Among 11 crystals that contain scandium, I wanted to find one with a minimum direct gap of 1.170 eV, allowing 0.100 eV. Rather than calculating all of them, I computed the minimum direct gap with LDA in SIESTA for one candidate after another. The crystal structures used here had previously been relaxed with r2SCAN. I list here the mean atomic mass of the candidates, a quantity already available for all of them.

\begin{tabular}{lrr}
\hline
candidate & structure & mean atomic mass (u) \\
\hline
Sc2Al2In3N7 & R3m & 42 \\
ScAl3In4N8 & Pm & 44 \\
ScInCu2O4 & P-3m1 & 44 \\
Ba2ScTaO6 & Fm-3m & 60 \\
Y6ScGaN8 & P2/m & 48 \\
Sc3GaIn4N8 & P3m1 & 48 \\
Sc3In4BN8 & P3m1 & 45 \\
NaScSe2O6 & Pnma & 32 \\
MgSc2GeO6 & P2\_1/c & 28 \\
KScZr2O6 & Amm2 & 36 \\
Y2ScGaO6 & R3 & 39 \\
\hline
\end{tabular}

In earlier results for crystals that contain scandium, the mean atomic mass and the minimum direct gap have mostly moved in opposite directions, a higher mean atomic mass going with a smaller minimum direct gap. I follow this trend in picking the next candidate. The search starts with Y6ScGaN8. Its minimum direct gap is 0.224 eV. The result is below the target. Moving to a lower mean atomic mass, I took Sc2Al2In3N7, at 42 u, which gives 1.991 eV. From the last two results, a linear estimate gives a mean atomic mass of about 45 u for the target. The candidate left with the closest mean atomic mass is Sc3In4BN8 (45 u), and it gives 0.563 eV. As the value is too low, I went on to ScAl3In4N8, whose mean atomic mass of 44 u is lower. The calculation gives 1.190 eV. This is the crystal I was looking for, so the search ends here, after four runs.